This section finds the biaxial strain in the (0001) plane that gives Sn4SeS7 (R3m) a minimum direct gap of 0.81 eV. The tolerance is 0.01 eV. PBEsol calculations in GPAW are used. The choice of setting is limited to 0, +1.2, +2.4 and +3.6 %.

First run: 0 %, giving 0.85 eV. The first run used a setting at one end of the range. Its result was too high. Only settings on one side remain, so the next run uses +2.4 %. It gives 0.80 eV. That is close enough to 0.81 eV. No further runs are needed.